## Finding the biaxial strain in the (001) plane at which CdTe (zinc blende) reaches a set minimum direct gap

This search looks for the biaxial strain in the (001) plane at which the minimum direct gap of CdTe (zinc blende) equals 0.651 eV within 0.010 eV. Each run is a PBEsol calculation in VASP. The available settings are 0, +1.2, +2.4 and +3.6 %. I cannot run the calculation at any other value.

The first run, at +1.2 %, gives 0.563 eV.
The value is below the target. With a single run I cannot tell which direction raises it, so I try 0 % next and get 0.646 eV.
This result is close enough to the target of 0.651 eV, and I end the search after two runs.